**Lattice parameter c of LiLuRhSb (F-43m) as a function of share of Li replaced by Na**

We want the share of Li replaced by Na at which LiLuRhSb (F-43m) has a lattice parameter c of 6.63 Å, give or take 0.01 Å. I used PBEsol in VASP to find it. Any run would have to use one of 0, 33.3, 66.7 and 100 %.

Starting at 100 %, I got 6.67 Å. My first run sat at the very end of the available settings. Its value came out too high. So the search can only move in one direction. I ran 33.3 % next. The result is 6.56 Å. The linear estimate from the last two runs is about 76 %. I used 66.7 %, the closest setting, and got 6.63 Å. That is close enough to the target of 6.63 Å, and I stopped there.